We want to find the share of Ge replaced by Si at which Ge (diamond) has an entropy at 298 K of 21.00 J/(K·mol of atoms), allowing a tolerance of 0.60 J/(K·mol of atoms). The calculations use PBE in VASP. The calculations are restricted to the following settings: 0, 12.5, 50, 87.5 and 100 %.

The initial setting is 0 %, and it gives 33.27 J/(K·mol of atoms). The starting setting was at one end of the range, and the value it produced is too high. This leaves only settings on one side to try. We therefore continue with 50 %, which yields 25.87 J/(K·mol of atoms). Drawing a straight line through the two most recent points gives roughly 83 % for the target. The closest setting we can use is 87.5 %, and it yields 21.02 J/(K·mol of atoms). This is within the tolerance of the target, so the search ends here.